For NaZnCO3F (P-6m2), the aim is a lattice parameter c of 3.679 Å, within 0.003 Å. The question is what pressure gets there, and LDA calculations in GPAW answer it. The search is confined to 0, 2, 4 and 6 GPa, as these are the only settings at which runs can be made.

A first calculation is made at 0 GPa. It returns 3.722 Å.

It is well established that pressure usually shortens the lattice parameters. Given that the current value is too high, 4 GPa is the natural next choice, and it yields 3.679 Å. This run at 4 GPa gives 3.679 Å, close enough to 3.679 Å. The search took two runs.